Among 15 crystals that contain nitrogen, we look for one with a formation energy of -1.388 eV/atom, within 0.060 eV/atom. We calculate candidates one by one with PET-OMat-S+D3(BJ) in UPET 0.3.1.

The next table collects the mean nearest-neighbour distance for each candidate, as found in earlier calculations.

<table>
<tr><th>candidate</th><th>structure</th><th>mean nearest-neighbour distance (Å)</th></tr>
<tr><td>Sc6Ga2InN9</td><td>P-31m</td><td>2.1878</td></tr>
<tr><td>ScInN2</td><td>P-4m2</td><td>2.1182</td></tr>
<tr><td>Si3Ge3N8</td><td>R-3m</td><td>1.8857</td></tr>
<tr><td>Ga2InN3</td><td>Cm</td><td>1.9855</td></tr>
<tr><td>MgGeN2</td><td>Pna2_1</td><td>1.9159</td></tr>
<tr><td>AlN</td><td>P6_3/mmc</td><td>1.9005</td></tr>
<tr><td>YScN2</td><td>R3m</td><td>2.1378</td></tr>
<tr><td>Si2GeSn2CN8</td><td>Pm</td><td>1.7155</td></tr>
<tr><td>YInN2</td><td>I4_1/amd</td><td>2.3140</td></tr>
<tr><td>Si5GeN8</td><td>I-4</td><td>1.7481</td></tr>
<tr><td>Mg4SiGeSn2N8</td><td>P1</td><td>1.9264</td></tr>
<tr><td>SiGeSnN4</td><td>Cm</td><td>1.9036</td></tr>
<tr><td>ZrTi2Zn3N6</td><td>P31m</td><td>1.9910</td></tr>
<tr><td>AlGa4N5</td><td>Cm</td><td>1.9273</td></tr>
<tr><td>YSc2N3</td><td>C2/m</td><td>2.2740</td></tr>
</table>

The choice follows a trend seen in earlier results for crystals that contain nitrogen. Those with a larger mean nearest-neighbour distance mostly have a lower formation energy.

1. First we calculate AlGa4N5, which gives a formation energy of -0.799 eV/atom.
2. Since the value lies above the target, we move to a larger mean nearest-neighbour distance and take ScInN2, at 2.1182 Å. It yields -0.890 eV/atom.
3. Too high. A larger mean nearest-neighbour distance should help, so we try YSc2N3 (2.2740 Å) and get -2.019 eV/atom.
4. The last two results, on a straight line, place the target at a mean nearest-neighbour distance near 2.1869 Å. Sc6Ga2InN9 lies closest with 2.1878 Å and gives -1.417 eV/atom.

With this crystal the search is complete after four runs, since it is the one we are looking for.